Using PBEsol in Quantum ESPRESSO 7.5, we calculate the Fermi velocity of 14 crystals of space group P2/m one by one until one reaches 3.99 ×10⁵ m/s within 0.20 ×10⁵ m/s.

Known volume per atom of the candidates, from earlier calculations:

```
candidate  volume per atom (Å³)
AgAuPt2                  15.735
AlCu2Ag                  13.532
FeNiPt2                  13.263
NbMo3                    15.815
CoNi2Pd                  11.626
TaW2Mo                   15.964
NbRe3                    15.223
Al2CuAg                  14.729
NiIrRu2                  12.904
Al2CuRh                  13.467
MnFeCoNi                 10.354
NbW3                     16.060
FeCoPd2                  13.037
CoPd2Pt                  13.849
```

Earlier results show that for crystals of space group P2/m the volume per atom and the Fermi velocity mostly rise together: a larger volume per atom, a higher Fermi velocity. The choice follows this rule.

We start with Al2CuAg. Its Fermi velocity comes out as 8.68 ×10⁵ m/s.

Above target. The next candidate, CoNi2Pd, has a smaller volume per atom of 11.626 Å³ and gives 2.56 ×10⁵ m/s.

A straight line through the last two results meets the target at a volume per atom of about 12.351 Å³, so we calculate NiIrRu2, the nearest remaining at 12.904 Å³, and get 3.90 ×10⁵ m/s.

This crystal is therefore the one looked for. Search complete after three runs.